The question is at which biaxial strain in the (001) plane the mean nearest-neighbour distance of C (diamond) comes to 1.547 Å to within 0.002 Å. It is answered by calculations with GFN1-xTB in tblite. Calculations can be carried out at the following settings only: -1.5, 0, +1.5 and +3 %.

An initial run at 0 % returns 1.535 Å.

The current result is too low. It is known that stretching a crystal usually moves its atoms apart, so the search moves to +1.5 %, where the value is 1.547 Å. With this result inside the tolerance, the search is concluded.